## Finding the biaxial strain in the (001) plane at which PbO (P4/nmm) reaches a target volume per atom

We want a volume per atom of 20.45 Å³ for PbO (P4/nmm), within 0.01 Å³. The setting to change is the biaxial strain in the (001) plane. All runs are rev-vdW-DF2 calculations in VASP. Only a fixed set of settings can be used. These are -1.5, -1, -0.5 and 0 %.

Our first calculation is at 0 %. It yields 20.49 Å³. The last run gives a value that is too high. The next setting follows from the fact that stretching a crystal usually gives it more volume. It is -0.5 %, and it gives 20.45 Å³. It is within the tolerance. So two runs were enough to reach the target.